The aim is to find the thickness of a film with (11-20) faces at which the ionisation energy of GaInSb2 (R3m) equals 4.839 eV to within 0.020 eV. Calculations were performed with PBEsol in the unnamed plane-wave code. The computed settings are restricted to 4.5, 6.7, 8.9 and 11.2 Å.

A first run was made at 11.2 Å. It gives 4.536 eV. An end setting was used first and its value is too low. Only one side is left to search, and 6.7 Å comes next, with 4.622 eV. The value approached the target but did not reach it. The next run, at 4.5 Å, yields 4.842 eV. This is within the tolerance, and the search ends after three runs.